The aim was a minimum direct gap of 1.872 eV for SiCO4 (Cmmm), within 0.020 eV, by adjusting the pressure. All runs were rev-vdW-DF2 calculations in VASP. I should mention that I'm limited to 0, 2, 4 and 8 GPa, and runs at any other setting aren't possible.

I started at 0 GPa, which gave 2.102 eV. The first run used a setting at one end of the range, and its result was too high. That leaves only the settings on one side, so I tried 4 GPa next, which gave 1.859 eV. That falls within the tolerance, so no further runs were needed. Exactly 1.872 eV would, by interpolation between the runs, correspond to about 3.79 GPa.